Question: at which biaxial strain in the (001) plane does the mean nearest-neighbour distance of Ti2AlCu (Pmmm) reach 2.6175 Å, within 0.0040 Å? Calculations with optB88-vdW in SIESTA answer it. Only the following settings are available: -1.5, 0, +1.5 and +3 %.

First run: 0 %, giving 2.5920 Å. The result is below the target. To find the direction, a second run is made at +1.5 %. Result: 2.5658 Å. A straight line through the last two runs reaches the target at about -1.5 %. The nearest available setting is -1.5 %. It gives 2.6183 Å. That meets the tolerance, and the search stops after three runs.